# Finding the pressure at which TiAl (WC type) reaches a target Fermi velocity

The question addressed is which pressure gives TiAl (WC type) a Fermi velocity of 3.158 ×10⁵ m/s to within 0.010 ×10⁵ m/s. The answer comes from a series of PBEsol calculations in VASP. The available settings are 0, 4, 8 and 12 GPa, and runs at any other setting are not possible.

Starting at 8 GPa, the workflow obtains 3.089 ×10⁵ m/s.
Because the result is too low and one run cannot tell which way to go, 12 GPa is tried as a second setting, giving 3.165 ×10⁵ m/s.
This meets the target within the allowed tolerance, and the search ends with two runs in total.
The runs, when interpolated, put the setting for exactly 3.158 ×10⁵ m/s at roughly 11.63 GPa.